I have 11 crystals that contain phosphorus to choose from, and I want one with a band gap of 2.004 eV within 0.200 eV. I compute the band gap for one candidate at a time, with HSE06 in VASP. I did not relax the structures in this step. They come from an earlier relaxation with LDA.

The candidates are listed below with their known values of mean atomic mass.

```
candidate    structure  mean atomic mass (u)
Al3In3As5P        P3m1                  69.2
Ga3As2P           Imm2                  65.0
PdP2              C2/c                  56.1
Ga6Sb2As3P        Pmm2                  76.5
PdAsP               Cc                  70.8
Al2Ga3As2P3        R3m                  50.6
In4As3P           Amm2                  89.4
ScAl2GaP4           Pm                  36.6
Ga3PO7             R3m                  32.0
In2AsP           P-4m2                  83.9
ScGa2PO7            Cm                  29.8
```

Among crystals that contain phosphorus, earlier results show that a higher mean atomic mass mostly goes with a smaller band gap. I let this guide which candidate to try.

1. The first candidate is In2AsP, with a band gap of 1.151 eV.
2. The value is below the target. I therefore chose Ga6Sb2As3P, with its lower mean atomic mass of 76.5 u, and got 1.251 eV.
3. The value is too low. So the next pick is Al3In3As5P, whose mean atomic mass is lower, at 69.2 u. It gives 1.479 eV.
4. A straight line through the last two results puts the target at a mean atomic mass of about 52.4 u. Of the remaining candidates, Al2Ga3As2P3 comes nearest (50.6 u), and it gives 1.924 eV.

With this result, I have found the crystal I was looking for, after four runs.